The workflow varies the pressure for FeC5O5 (C2/c). It stops when the calculated density is within 0.020 g/cm³ of 2.257 g/cm³. All runs use PET-MAD-S 1.6+D3(BJ) in UPET. Calculations are restricted to the settings 0, 1, 2 and 3 GPa.

The search starts at 0 GPa. The result is 1.966 g/cm³. The value so far is too low. Since pressure raises the density, the next setting is taken from the side this points to. That setting is 1 GPa. It gives 2.133 g/cm³.

Fitting a straight line to the last two runs gives an estimate of 1.7 GPa. The run is made at 2 GPa, the nearest available setting. The result is 2.245 g/cm³. The result is close enough to the target. The search finishes after three runs.